The task was to determine the biaxial strain in the (001) plane that brings the mean nearest-neighbour distance of CdCu2SnO4 (C2/m) to 1.9086 Å within 0.0020 Å. I used PET-MAD-S 1.6 in UPET 0.3.1 for this. Runs are possible only at the following settings: -2, -1, 0, +1 and +2 %.

At 0 %, the first calculation gave 1.9179 Å. It is known that stretching a crystal usually moves its atoms apart. As the value was too high, the next run used −2 %, and the result was 1.9017 Å. A linear estimate based on the last two runs gives about −1.1 %, so I took the nearest available setting, −1 %. It gave 1.9093 Å. With this result the target is met within the tolerance, after three runs.

Below is a table of all the runs mentioned, kept in their original order.

| strain (%) | mean nearest-neighbour distance (Å) |
|---|---|
| 0 | 1.9179 |
| −2 | 1.9017 |
| −1 | 1.9093 |